Among 10 crystals that contain lead, we look for one whose maximum zone-centre phonon frequency without LO shift lies within 30.0 cm⁻¹ of 175.1 cm⁻¹. The calculations use SevenNet 0.13.0 at the SevenNet-0 level, one candidate at a time. Values of bulk modulus from earlier calculations are available for all candidates:

\begin{tabular}{lr}
\hline
candidate & bulk modulus (GPa) \\
\hline
SrHf2PbO6 (Fm-3m) & 166.93 \\
ZrAl2PbO6 (P4/mmm) & 198.65 \\
Sr2ZrPbO6 (C2/m) & 124.30 \\
NiCu2PbS4 (I-4) & 61.47 \\
Ge7Pb (P3m1) & 38.82 \\
Ti3SnPb2O9 (P-3m1) & 171.16 \\
Sr2TiPbO6 (Fm-3m) & 127.00 \\
BaHf2PbO6 (P4/mmm) & 164.98 \\
ZnHg2PbTe4 (Pmm2) & 32.39 \\
Ge4Sn3Pb (Amm2) & 41.53 \\
\hline
\end{tabular}

Among crystals that contain lead, a higher bulk modulus has mostly gone with a higher maximum zone-centre phonon frequency without LO shift in earlier results. The search uses this to decide which candidate to try.

The first candidate is SrHf2PbO6, with a calculated maximum zone-centre phonon frequency without LO shift of 823.9 cm⁻¹.

As the value exceeds the target, a crystal with a lower bulk modulus is chosen next. This is ZnHg2PbTe4, at 32.39 GPa, and the result is 155.6 cm⁻¹.

This is the crystal the search was looking for, so it ends here.